### Selecting from zinc-doped crystals by substitution energy

Which of 11 zinc-doped crystals has a substitution energy of -0.279 eV, within 0.040 eV? We calculate the substitution energy one candidate at a time with SevenNet-l3i5 in SevenNet.

Earlier calculations give the distance to the site's neighbours of each candidate, listed below.

```
candidate	crystal structure	defect	mean distance to neighbours (Å)
AlAs	wurtzite	Zn-doped, cell of 36 atoms	2.4974
NaLiN2O6	R-3	Zn-doped, cell of 40 atoms	2.1404
Al7Ga	Cmmm	Zn-doped, cell of 32 atoms	2.8652
AlGa2Sb3	P3m1	Zn-doped, cell of 24 atoms	2.6577
Sc2InN3	P-3m1	Zn-doped, cell of 36 atoms	2.2991
Al10WMo	P312	Zn-doped, cell of 36 atoms	2.8090
GaCuS2	I-42d	Zn-doped, cell of 32 atoms	2.3391
CaAgP	P-62m	Zn-doped, cell of 27 atoms	3.0053
Ag2Au7	P-31m	Zn-doped, cell of 27 atoms	2.8925
MgNi4S8	R-3m	Zn-doped, cell of 26 atoms	2.4357
AlInSbAs	R3m	Zn-doped, cell of 28 atoms	2.6119
```

For zinc-doped crystals, earlier results suggest that the substitution energy is mostly lower where the distance to the site's neighbours is larger, and the search follows this trend.

We start with Zn-doped GaCuS2, which gives 0.125 eV.

The value is above the target. The next candidate should have a larger distance to the site's neighbours. Zn-doped AlAs has 2.4974 Å, and it gives 0.610 eV.

Against expectation, Zn-doped AlAs moved the result away from the target. The distance to the site's neighbours is clearly only part of the picture, and we continue. To bring the value down, the search moves to a larger distance to the site's neighbours and takes Zn-doped Ag2Au7 (2.8925 Å), which gives -0.260 eV.

The target is met by Zn-doped Ag2Au7, with -0.260 eV, after three runs.